For TiSi2 (Fddd), a density of 4.319 g/cm³ is wanted, with a tolerance of 0.010 g/cm³. The pressure is changed from run to run, and the density is calculated each time with r2SCAN in VASP. The choice of settings is limited, since a run can be set up only at 0, 2.5, 5 and 7.5 GPa.

The first run is made at 2.5 GPa, and a value of 4.186 g/cm³ is obtained.

A value that is too low has been obtained. As pressure raises the density, the next run is made at 5 GPa. This run yields 4.251 g/cm³.

A linear estimate from the last two runs puts the target at about 7.6 GPa. Since the nearest setting that can be used is 7.5 GPa, the next run is made there. It gives 4.313 g/cm³.

The result is close enough to the target, 4.319 g/cm³, and no further runs are needed. In total, three runs were made.